Target: a volume per atom of 13.111 Å³ for YScGa4N6 (Cm), within 0.040 Å³, reached by adjusting the biaxial strain in the (001) plane. Method: MACE-MPA-0, in MACE 0.3.16. The possible settings for a run are limited to -2.4, -1.2, 0, +1.2 and +2.4 %, so the answer has to be found among these values.

We begin at -2.4 %, which yields 12.562 Å³.

The value so far is too low. Since stretching a crystal usually gives it more volume, the next run moves to -1.2 %, which gives 12.752 Å³.

Assuming a straight-line dependence through the last two runs, the target would be met at about +1.1 %. At +1.2 %, the nearest available setting, the result is 13.136 Å³.

This value satisfies the tolerance, so the protocol stops at this point.

Each run mentioned above appears once in the table below, in the order of execution.

```json
[
  {"strain (%)": -2.4, "volume per atom (Å³)": 12.562},
  {"strain (%)": -1.2, "volume per atom (Å³)": 12.752},
  {"strain (%)": 1.2, "volume per atom (Å³)": 13.136}
]
```